**Search over biaxial strain in the (001) plane for a target density of TaVO5 (Pmc2_1)**

The aim is a density of 4.54 g/cm³ for TaVO5 (Pmc2_1), within 0.01 g/cm³, and the biaxial strain in the (001) plane needed for it is determined by calculation (PBEsol, Quantum ESPRESSO 7.5). The runs are limited to 0, +1.5, +3 and +4.5 %, and no other settings can be calculated.

A first run was made at +3 %, giving 4.58 g/cm³.
Because stretching a crystal usually lowers its density, a value that is too high indicates on which side the next setting should lie. The run is therefore made with +4.5 %. It gives 4.54 g/cm³.
The value is accepted, since it falls within the tolerance of the target. The search ends after two runs.